Calculations with PBEsol, run in Quantum ESPRESSO, are used to locate the share of Mo replaced by Ti at which the Poisson's ratio of MoB2 (P6/mmm) comes to 0.2340, with a tolerance of 0.0080. Calculations are available at 0, 33.3, 66.7 and 100 % and at no other settings.

At 0 %, the starting point, the result is 0.2706. The first run was placed at one end of the range of settings, and its result came out too high. Only settings on one side are left to try, so the search moves to 66.7 %, which gives 0.1631. Drawing a straight line through the two latest points, one expects the target at roughly 23 %. At 33.3 %, the nearest setting available, the calculation gives 0.2302. This lies within the tolerance of the target, and the search ends after three runs.

For reference, the table below lists every run in the sequence in which it was made.

| share replaced (%) | Poisson's ratio |
|---|---|
| 0 | 0.2706 |
| 66.7 | 0.1631 |
| 33.3 | 0.2302 |